Screening crystals of space group I4/mmm by volume per atom

The question is which of 12 crystals of space group I4/mmm has a volume per atom of 17.218 Å³, within 0.600 Å³. The volume per atom is calculated with PET-OMAD-S in UPET, one candidate at a time. What is known beforehand is the mean atomic mass of each candidate, as given below.

| candidate | mean atomic mass (u) |
|---|---|
| Cs2Cd2Br5Cl | 92.6 |
| Zr2Pb3S7 | 85.7 |
| NbPd2 | 101.9 |
| YSc2AlN4 | 32.7 |
| BaHg2As2 | 137.7 |
| LuNi2B2C | 54.3 |
| LaRu2P2 | 80.6 |
| CaRh2Si2 | 60.4 |
| Ga4Ag3 | 86.1 |
| Ag2Te | 114.4 |
| ZrTi3N4 | 36.4 |
| SnPb2S3 | 104.9 |

The choice is guided by earlier results for crystals of space group I4/mmm, in which the mean atomic mass and the volume per atom mostly rise together.

1. First to be calculated is Cs2Cd2Br5Cl, which comes out at 32.184 Å³.
2. To bring the result down, a crystal with a lower mean atomic mass is needed, and YSc2AlN4, with a mean atomic mass of 32.7 u, gives 11.398 Å³.
3. By a linear estimate from the last two results, the target corresponds to a mean atomic mass near 49.5 u. The closest remaining candidate is LuNi2B2C (54.3 u), which yields 10.274 Å³.
4. Contrary to the rule of thumb, LuNi2B2C took the result further from the target, which shows that the mean atomic mass does not decide the matter alone. The search goes on. To bring the result up, a crystal with a higher mean atomic mass is needed, and Zr2Pb3S7, with a mean atomic mass of 85.7 u, gives 24.420 Å³.
5. A straight line through the last two results puts the target at a mean atomic mass of about 69.7 u. Of the candidates left, CaRh2Si2 comes nearest, at 60.4 u, and gives 16.305 Å³.
6. The value is too low, which points to a higher mean atomic mass. The next choice, LaRu2P2 at 80.6 u, yields 17.068 Å³.

The value is close enough to the target of 17.218 Å³, so the search ends with this crystal.